Finding the biaxial strain in the (0001) plane that gives MgZnTe2 (P3m1) a chosen volume per atom

This search asks which biaxial strain in the (0001) plane gives MgZnTe2 (P3m1) a volume per atom of 31.3 Å³, with a tolerance of 0.1 Å³. The answer comes from a series of calculations with PBEsol in Quantum ESPRESSO. Only -2.4, -1.2, 0, +1.2 and +2.4 % are available as settings for the runs, and any answer must be chosen from among them.

A first run at 0 % gives us 30.5 Å³. Since the result so far is too low and since stretching a crystal usually gives it more volume, the sensible next step is +1.2 %. Running it gives 31.0 Å³. A straight line through the last two runs reaches the target at about +1.9 %. The nearest setting available is +2.4 %, and it gives 31.5 Å³. No setting hits the target 31.3 Å³ within the tolerance. It lies between the results for +1.2 % and +2.4 %, two neighbouring settings, and +2.4 % is the nearer of them, with 31.5 Å³. A straight line between those two results would meet the target at about +1.9 %.